Among 11 crystals that contain nitrogen, we look for one whose refractive index at 589 nm with excitons is 2.239, to within 0.040. Each candidate is calculated in turn with HSE06+BSE, using VASP. Before these calculations were made, the structures were relaxed with r2SCAN, a different method. Before any calculation, we have the mean atomic mass of each candidate, as listed below.

| candidate | structure | mean atomic mass (u) |
|---|---|---|
| YScIn2N4 | P2/m | 52 |
| Ge2N2O | Cmc2_1 | 38 |
| Al6AsN5 | P31m | 26 |
| ZrZnN2 | P3m1 | 46 |
| GaN | P4_2/mnm | 42 |
| Sc2Ga3InN6 | P-3m1 | 41 |
| CaSiN2 | I-42d | 24 |
| AlB2N3 | P3m1 | 15 |
| SiBPN4 | R3 | 18 |
| AlN | NiAs type | 20 |
| BeGeN2 | I-42d | 27 |

Within crystals that contain nitrogen, earlier results show a higher mean atomic mass mostly paired with a higher refractive index at 589 nm with excitons, and this is what guides the choice here. We begin with BeGeN2 and obtain 2.332. To bring the value down, we move to a lower mean atomic mass and take CaSiN2, at 24 u. The calculation gives 2.260. Since the result is within the tolerance, the search has found its crystal.